### Searching crystals of space group P-1 for a given Debye temperature

Consider 9 crystals of space group P-1. Using PET-OMat-S in UPET 0.3.1, we calculate the Debye temperature candidate by candidate until one reaches 309.3 K within 20.0 K. The table below lists, for each candidate, the volume per atom obtained in earlier calculations.

| candidate | volume per atom (Å³) |
|---|---|
| ZrHfTi2Si4 | 16.3 |
| Sc6Al3GaIn2N12 | 10.9 |
| Zn2NiCuS8 | 16.8 |
| TiTa8NbMo2 | 17.7 |
| MnAs4 | 18.4 |
| CaV4CuO12 | 14.1 |
| Sc6Al3Ga2InN12 | 10.6 |
| TaNbV2Se8 | 21.4 |
| Y4Ti2MnCuO12 | 11.8 |

Earlier results for crystals of space group P-1 show that volume per atom and Debye temperature mostly move in opposite directions, so that a larger volume per atom tends to go with a smaller value of Debye temperature. We use this to guide the choice among the candidates.

We start with Y4Ti2MnCuO12, for which the calculation gives 508.3 K. The value lies above the target, so the next candidate should have a larger volume per atom. We take ZrHfTi2Si4, with 16.3 Å³, and obtain 503.7 K. We are above the target and therefore move to a larger volume per atom. For TaNbV2Se8, at 21.4 Å³, we find 306.7 K. TaNbV2Se8 meets the target with 306.7 K, after three runs.